The aim was to find the strain along [010] under uniaxial stress that brings the volume per atom of Li2ZrNiO4 (C2/m) to 9.95 Å³, within 0.01 Å³. I calculated it with PW91 in SIESTA 5.4.2. I can only run the calculation at the following settings: -2.4, -1.6, -0.8 and 0 %.

I started at 0 %, which gives 10.08 Å³. The current value is too high. From physics, stretching a crystal usually gives it more volume. The next setting is therefore −0.8 %, and there the value is 10.04 Å³. A straight line through the two latest runs points to about −2.60 %. The nearest available setting is −2.4 %, where I obtained 9.95 Å³. This is within the tolerance, so I ended the search here.